## Which of the crystals that contain vanadium has the mean nearest-neighbour distance we are after

Which of the 14 crystals that contain vanadium has a mean nearest-neighbour distance of 2.15 Å, give or take 0.03 Å? I checked one candidate at a time with PET-OMat-S calculations in UPET. Each candidate's mean atomic mass was known in advance:

| candidate | structure | mean atomic mass (u) |
|---|---|---|
| Sr2VSbO6 | Pm | 44.39 |
| ZrHfV4 | Pmma | 78.91 |
| ZrVN2 | Pmm2 | 42.55 |
| La3VO6 | P-62m | 56.37 |
| VMn4Cr2W | R-3m | 69.82 |
| HfV3O8 | Pmmm | 38.28 |
| HfVCoSi2 | I-4m2 | 68.91 |
| KVSe2 | R3m | 62.00 |
| TiTaVB3 | Imm2 | 52.03 |
| VAl5 | R-3c | 30.98 |
| VMoCl2F6 | Fm-3m | 33.18 |
| Li2VAlO4 | Pmmn | 19.48 |
| HfVAsP | Imm2 | 83.83 |
| Ti2Ta4NbVB8 | C2/m | 65.62 |

Among crystals that contain vanadium, a higher mean atomic mass has mostly gone with a larger mean nearest-neighbour distance in earlier results. That steered which candidate I picked next. Ti2Ta4NbVB8 came first and gave 2.25 Å. The value was above the target. Going to a lower mean atomic mass meant La3VO6, at 56.37 u, which gave 2.16 Å. That puts it within the tolerance, so I stopped the search with this crystal.